### Which of the crystals of two elements has the wanted mean nearest-neighbour distance?

We search 11 crystals of two elements for a mean nearest-neighbour distance of 2.640 Å, within 0.030 Å, calculating one candidate after another with PBE as implemented in the unnamed plane-wave code. The candidates and their known mean atomic mass are as follows.

```
candidate  structure  mean atomic mass (u)
SiO2        P4_2/mnm                  20.0
MnGe2         I4/mcm                  66.7
Cu3Se2       P-42_1m                  69.7
Si7C              Pm                  26.1
Hf3N4          Fd-3m                  84.5
Pt5Rh3        I4/mmm                 160.5
Fe3Pt2          C2/m                 111.5
Ga4Au           Ccce                  95.2
HfC           P6_3mc                  95.3
Cd2Bi          P-6m2                 144.6
Rh3Mo       P6_3/mmc                 101.2
```

The choice is guided by earlier results for crystals of two elements: those whose mean atomic mass is higher mostly have a mean nearest-neighbour distance that is larger.

We begin with Hf3N4, whose mean nearest-neighbour distance comes out as 2.122 Å. Since the result is below the target, the next candidate should have a higher mean atomic mass. We pick Cd2Bi (144.6 u), which gives 3.154 Å. From a linear estimate based on the last two results, the target lies at a mean atomic mass of about 114.7 u. Among those left, Fe3Pt2 is nearest (111.5 u) and gives 2.577 Å. Where does this leave the search? Judging by the results and the rule used to choose candidates, the wanted mean atomic mass lies between 111.5 u and 144.6 u. None of the remaining candidates sits in that window, so the search ends after three runs. The best we found was 2.577 Å for Fe3Pt2.